Which strain along [110] under uniaxial stress gives CaC2 (I4/mmm) a density of 2.165 g/cm³, to within 0.005 g/cm³? r2SCAN runs in VASP 6.6.1 settle this. Only the settings -3, -1.5, 0, +1.5 and +3 % are available for runs.

The search starts at 0 %, which gives 2.216 g/cm³. So far the value is too high, and stretching a crystal usually lowers its density. Hence the next run uses +1.5 %. Result: 2.191 g/cm³. The last two runs give a linear estimate of about +3.1 %. At +3 %, the nearest available setting, the result is 2.167 g/cm³. The target 2.165 g/cm³ is met within the tolerance, and the search ends.